### The pressure required for a given volume per atom of GaB3P2N2 (Pmm2)

This entry determines the pressure at which GaB3P2N2 (Pmm2) attains a volume per atom of 12.742 Å³, within a tolerance of 0.100 Å³. The calculations use rVV10 and were run in the unnamed code. Calculations can be performed only at the following settings: 0, 2, 4 and 8 GPa.

At 8 GPa, the starting point, the result is 12.032 Å³. The next run uses 2 GPa and gives 13.296 Å³. This setting was chosen because the value so far was too low, and pressure lowers the volume per atom. According to a straight line through the last two points, the target lies at about 4.6 GPa. Of the available settings, 4 GPa is nearest. It yields 12.771 Å³. It agrees with the target of 12.742 Å³ within the tolerance, which concludes the search.